**Setting the mean nearest-neighbour distance of YCuO2 (R-3m) through the strain along [0001] under uniaxial stress**

The goal is a mean nearest-neighbour distance of 1.951 Å for YCuO2 (R-3m), within 0.001 Å. We look for the strain along [0001] under uniaxial stress that gives it. The runs use PBE in CP2K 2026.2. Nothing between the listed points is computed. The available settings are -0.5, 0, +0.5 and +1 %.

Start with +1 %. The value comes out at 1.963 Å.

Right now we are too high. From physics, stretching a crystal usually moves its atoms apart. So the next run should use +0.5 %. That run gives 1.959 Å.

The last two runs define a straight line. That line reaches the target around -0.50 %. So we go to -0.5 %, which gives 1.951 Å.

That is close enough to the target. The search took three runs.

All the runs are collected in the table that follows. The order is the order in which they were made.

| strain (%) | mean nearest-neighbour distance (Å) |
|---|---|
| 1 | 1.963 |
| 0.5 | 1.959 |
| -0.5 | 1.951 |